NiPdGe2 (Pmc2_1): reaching a target volume per atom by varying the biaxial strain in the (001) plane

We want to find the biaxial strain in the (001) plane at which the volume per atom of NiPdGe2 (Pmc2_1) reaches 14.430 Å³, within 0.040 Å³. To answer this, we run PET-MAD-S 1.6 calculations in UPET 0.3.1. Keep in mind that runs are possible at -4.5, -3, -1.5 and 0 % and at no other settings.

The first run, at 0 %, gives 14.721 Å³. The result is too high. Physics helps with the next choice here: stretching a crystal usually gives it more volume. Following this, we move to -3 %, which gives 14.359 Å³. With the target between the results at -3 % and 0 %, the next setting is -1.5 %, which lies between them. There the value is 14.534 Å³. No available setting meets the target of 14.430 Å³. It lies between the results for the neighbouring settings -3 % and -1.5 %, yet both miss it by more than the tolerance. The best we can offer is -3 %, which gives 14.359 Å³, and a linear interpolation puts the target at roughly -2.4 %.